# A search of crystals of space group R-3m that contain arsenic by volume per atom

The question is which of 9 crystals of space group R-3m that contain arsenic has a volume per atom of 17.08 Å³, within 0.50 Å³. I calculated the volume per atom for one candidate at a time, with PBE in the unnamed plane-wave code.

Each candidate's mean atomic mass is already available. I list them below.

```
candidate	mean atomic mass (u)
AsTe5	119
Be3As2	35
Ga2As5	73
Si3As	40
LaScAs2	83
Be2As	31
B3As2	36
Ge5As	73
B3As5	51
```

Earlier results for crystals of space group R-3m that contain arsenic show that those with a higher mean atomic mass mostly have a larger volume per atom. I used that to choose among the candidates. I started with AsTe5, which gives 32.48 Å³. That is too high. So the next candidate has a lower mean atomic mass: Si3As, at 40 u. It gives 16.89 Å³. That settles it, after two runs in total.